I search for the strain along [110] under uniaxial stress that brings the density of Ba2ZrTiO6 (P4/mmm) to 6.125 g/cm³ ± 0.007 g/cm³, calculating with PET-MAD-S 1.6 in UPET 0.3.1. The settings I can compute are limited to 0, +1, +2 and +3 %.

The first run, at 0 %, gives 6.147 g/cm³.

So far the result is too high. Because stretching a crystal usually lowers its density, the next run used +1 %. It gives 6.113 g/cm³. Outcome: no suitable setting. 0 % and +1 % are neighbouring settings whose results enclose 6.125 g/cm³, but each misses the tolerance. Best of the two is +1 % (6.113 g/cm³). By linear interpolation the target would be met at about +0.6 %.